# Screening crystals that contain zirconium for a chosen formation energy

Which of 11 crystals that contain zirconium has a formation energy of −0.4205 eV/atom, within 0.1000 eV/atom? To answer this, the formation energy was calculated one candidate at a time using r2SCAN in the unnamed code.

The volume per atom of each candidate is already known from earlier calculations and is listed in the table below.

```
candidate,volume per atom (Å³)
Zr2Hf4TiIrSi8 (Pm),16.42
Zr2AlN (P6_3/mmc),16.40
ZrNbGe4 (F222),17.10
ZrCoF6 (Fm-3m),16.30
Zr2Rh (I4/mcm),19.85
Zr3TiRe8 (P3m1),17.07
BaZr2PbO6 (P4/mmm),14.63
ZrHfPd6 (P4/mmm),15.88
ZrTiCo2As2 (P-4m2),15.37
ThZr2O6 (P-31m),14.30
BaSrZr2O6 (Fm-3m),14.58
```

Earlier results for crystals that contain zirconium show that those with a larger volume per atom mostly also have a higher formation energy, and this trend was used to guide the choice of candidates. Starting with BaZr2PbO6, the formation energy comes out as −3.1289 eV/atom. This is too low, so the next candidate should have a larger volume per atom: ZrNbGe4, with a volume per atom of 17.10 Å³, which gives −0.4193 eV/atom. As this falls within the allowed deviation from −0.4205 eV/atom, this crystal is the one that was sought, and the search stopped here.